For MoP (P-6m2), the pressure giving a shortest interatomic distance of 2.444 Å within 0.003 Å is located by calculations with PBE in the unnamed code. Calculations are available only at the following settings: -2, -1, 0, 2.1, 4.5, 9, 15, 22.5, 30 and 100 GPa.

A first calculation at 22.5 GPa gives 2.394 Å. It is known that pressure usually brings the atoms closer together. As the value was too low, the search moved to 0 GPa, and the result was 2.461 Å.

The linear estimate from the last two runs is about 5.7 GPa. The run is made at 4.5 GPa, the nearest available setting, and gives 2.445 Å. This lies within the tolerance of the target value, and the search ends here.